At which biaxial strain in the (001) plane does the band gap of LaAlO3 (I4/mcm) reach 3.74 eV, within 0.01 eV? Calculations with WC in FLEUR answer this question. The crystal structures were relaxed with PBE before these calculations. Only the following settings are available for the runs: 0, +1, +2 and +3 %.

A first run at 0 % results in 3.48 eV. Because the opening run already used the outermost setting and came out too low, the search could move in one direction only. The next run used +2 %, with the result 3.67 eV. A straight line through the last two runs reaches the target at about +2.7 %. The nearest available setting is +3 %, which gives 3.74 eV. Since the result falls within the tolerance of the target, the search ends.